Screening films that contain indium for a target ionisation energy

I looked for an ionisation energy of 4.540 eV, within 0.030 eV, among 8 films that contain indium. Each candidate was calculated in turn, using PBEsol in PySCF. The structures were relaxed first, with r2SCAN. These calculations used them as they were.

Earlier calculations give the band gap for each candidate:

| candidate | crystal structure | film | band gap (eV) |
|---|---|---|---|
| In2AgAsSe2(100) | I-4m2 | 4.3 Å | 0.284 |
| In5Sb3As2(11-20) | R3m | 9.0 Å | 0.737 |
| KInS2(11-20) | R-3m | 7.9 Å | 2.346 |
| InBSb2(11-20) | P3m1 | 8.1 Å | 0.214 |
| InAgSe2(11-20) | R-3m | 3.9 Å | 2.398 |
| AlIn2Sb2As(010) | Imm2 | 19.8 Å | 0.240 |
| Sc3InN4(100) | I4/mmm | 4.5 Å | 1.346 |
| In3SbAsP(010) | Imm2 | 8.9 Å | 0.580 |

I chose by band gap. In earlier results for films that contain indium, crystals with a larger band gap mostly have a higher ionisation energy.

1. InAgSe2(11-20) came first, with a result of 5.936 eV.
2. Too high. Next was InBSb2(11-20), with a smaller band gap of 0.214 eV. The result was 4.426 eV.
3. A straight line through the last two results puts the target at a band gap of about 0.379 eV. Of those left, In2AgAsSe2(100) comes nearest, at 0.284 eV. It gave 4.647 eV.
4. The result was above the target. So I went to a smaller band gap and chose AlIn2Sb2As(010) (0.240 eV). That gave 4.550 eV.

That matches 4.540 eV within the tolerance. This is the one. It took four runs.